This section finds, by Tersoff calculations in LAMMPS, the biaxial strain in the (001) plane at which the mean nearest-neighbour distance of SiGe4 (Imma) comes within 0.0030 Å of 2.4127 Å. Calculations are available only at -3, -1.5, 0, +1.5 and +3 %.

Run 1: 0 %, result 2.4220 Å. The result is too high. The next setting, −3 %, was taken on the side indicated by the fact that stretching a crystal usually moves its atoms apart. It gave 2.3933 Å. The straight line through the previous two results meets the target at roughly −1.0 %, so the next run is at −1.5 %, the closest setting available. It gives 2.4072 Å. Neither −1.5 % nor 0 % gives a result within the tolerance, although the target 2.4127 Å lies between their results and no setting lies between them. The better of the two is −1.5 %, at 2.4072 Å. The linear estimate for the target is about −0.9 %.